To identify the strain along [0001] under uniaxial stress giving a minimum direct gap of 3.797 eV (tolerance 0.010 eV) for Mg4SiGeO8 (P3m1), we performed PBEsol calculations in VASP 6.6.1 at several settings. Runs are available at -1.6, -0.8, 0, +0.8 and +1.6 % and at no other settings.

Starting at 0 %, we obtain 3.908 eV. The value is too high. A further run at +0.8 % was needed to determine the direction of the trend, and gives 3.852 eV. A linear estimate based on the last two points places the target near +1.59 %. We therefore ran at +1.6 %, the closest setting available, and obtained 3.791 eV. With the target of 3.797 eV now matched within the tolerance, the search ends after three runs.